### Which of the crystals of space group R-3m has the wanted Debye temperature

Among 12 crystals of space group R-3m, we look for a Debye temperature of 893.6 K within 30.0 K. Candidates are run one after another, with PBEsol in Quantum ESPRESSO 7.5.

For each candidate, the mean nearest-neighbour distance is known from earlier calculations:

| candidate | mean nearest-neighbour distance (Å) |
|---|---|
| MgZnSe2 | 2.66 |
| NaScO2 | 2.20 |
| KLaS2 | 2.96 |
| Pd | 2.74 |
| Y2HfB6 | 2.09 |
| Nb2MoB6 | 1.97 |
| TiMo2B6 | 1.94 |
| KLaTe2 | 3.28 |
| HfTi2B6 | 1.97 |
| Zr2CO | 2.28 |
| Ba2CuIO2 | 2.35 |
| RbLaS2 | 3.00 |

In crystals of space group R-3m, a lower Debye temperature mostly goes with a larger mean nearest-neighbour distance, according to earlier results. This guides the search.

For NaScO2, the first candidate, the Debye temperature is 670.2 K. This is too low, so we pick a crystal with a smaller mean nearest-neighbour distance: TiMo2B6, at 1.94 Å. It gives 877.2 K. The result meets the target of 893.6 K, so this is our crystal.